### Which strain along [100] under uniaxial stress brings GaInN2 (P-4m2) to the wanted uniaxial stress

The question was at which strain along [100] under uniaxial stress the uniaxial stress of GaInN2 (P-4m2) reaches -1.9 GPa, within 0.4 GPa. I answered it with PBE calculations in VASP. Runs are possible at -2, -1, +1 and +2 % and at no setting in between.

First I tried +2 % and got 3.7 GPa. With the current value too high, and given that more stretching needs more tensile stress, the sensible next step was -1 %. It produced -2.0 GPa. With that, the target of -1.9 GPa is met within the tolerance, and the search is done.